For Al3Ni2 (P-3m1), we look for the pressure that gives a mean nearest-neighbour distance of 2.385 Å within 0.001 Å. The mean nearest-neighbour distance is calculated with PET-MAD-S 1.6, using UPET 0.3.1. Only the following settings can be used in a run: 0, 2, 4 and 6 GPa.

The first run, at 0 GPa, gives 2.411 Å. The next run uses 2 GPa and gives 2.402 Å. This choice follows from two facts: the value so far is too high, and pressure usually brings the atoms closer together. A linear estimate from the last two runs puts the target near 5.8 GPa. We use the closest available setting, 6 GPa. It gives 2.385 Å. The result meets the target of 2.385 Å within the tolerance. The search stops here.